**Finding the pressure that gives KTaO3 (cubic perovskite) a chosen Grüneisen parameter**

For KTaO3 (cubic perovskite), we look for the pressure at which the Grüneisen parameter equals 1.218 within 0.040. Each run uses PBEsol in VASP. We can run the calculation only at 0, 2, 4 and 6 GPa.

We start the search at 0 GPa, which gives 1.550. An extreme setting starts the search, and its result exceeds the target. This leaves candidates on one side only. Among them, 4 GPa comes next and gives 1.097.

A linear estimate from the last two runs places the target near 2.9 GPa. We run at 2 GPa, the closest available setting, and obtain 1.287. Between the neighbouring settings 2 GPa and 4 GPa the result passes the target of 1.218, but neither of them lands within the tolerance. The nearest result belongs to 2 GPa and equals 1.287. A straight line through both results meets the target at roughly 2.7 GPa.

The table that follows records each of these runs, arranged in the order in which they took place.

| pressure (GPa) | Grüneisen parameter at 300 K |
|---|---|
| 0 | 1.550 |
| 4 | 1.097 |
| 2 | 1.287 |